The question is at which share of Ge replaced by Ti the density of Ge2As2O (Cmc2_1) equals 3.86 g/cm³, to within 0.04 g/cm³. It is answered by PBE calculations carried out in Quantum ESPRESSO. Runs are available only at the following settings: 0, 25, 50, 75 and 100 %.

The initial calculation at 100 % yields 3.71 g/cm³. The initial run, at the outermost available setting, gave a value that is too low. One side of the range is left. 75 % is tried next and yields 3.88 g/cm³.

This meets the target within the tolerance, which concludes the search. An interpolated estimate for reaching exactly 3.86 g/cm³ is 77.9 %.